# Substitution energy among mercury-doped crystals

Among 15 mercury-doped crystals, one is sought whose substitution energy equals 1.314 eV, to within 0.300 eV. Candidates are calculated one after another with PBE, using the unnamed code. For each candidate the distance to the site's neighbours is known from prior calculations, as set out below.

\begin{tabular}{lrrr}
\hline
candidate & crystal structure & defect & mean distance to neighbours (Å) \\
\hline
Ti2AlGa & Pmmm & Hg-doped, cell of 32 atoms & 2.8895 \\
ScGaInSb3 & I4mm & Hg-doped, cell of 30 atoms & 3.0509 \\
Li2ZrTeO6 & R3 & Hg-doped, cell of 40 atoms & 2.1821 \\
ZrHfAl4C5 & R3m & Hg-doped, cell of 33 atoms & 2.2682 \\
Ga2MoO6 & P4\_2/mnm & Hg-doped, cell of 36 atoms & 2.2341 \\
Ga3InSe4 & – & Hg-doped, sheet, cell of 32 atoms & 2.6637 \\
Zn2Al5 & C2/m & Hg-doped, cell of 35 atoms & 2.9301 \\
Ca2In2O5 & Ima2 & Hg-doped, cell of 36 atoms & 2.3007 \\
InCoCuSb & Pmn2\_1 & Hg-doped, cell of 32 atoms & 2.6876 \\
Al2GaInO6 & Cm & Hg-doped, cell of 30 atoms & 2.3106 \\
Al3In2CuO8 & Cm & Hg-doped, cell of 28 atoms & 2.3674 \\
In5As3P2 & Imm2 & Hg-doped, cell of 30 atoms & 2.6378 \\
InAg3O2 & R-3m & Hg-doped, cell of 24 atoms & 2.7764 \\
ScAlIn2N4 & P-42m & Hg-doped, cell of 32 atoms & 2.3221 \\
ScGaO3 & Cm & Hg-doped, cell of 30 atoms & 2.3588 \\
\hline
\end{tabular}

Among mercury-doped crystals, previous calculations indicate that a larger distance to the site's neighbours generally accompanies a lower substitution energy. The search is directed accordingly. The initial candidate, Hg-doped ZrHfAl4C5, gives a value of 5.314 eV. As the result is too high, Hg-doped Ga3InSe4 is chosen next, its distance to the site's neighbours of 2.6637 Å being larger. It produces 1.406 eV. This crystal thus satisfies the condition of the search, which ends here.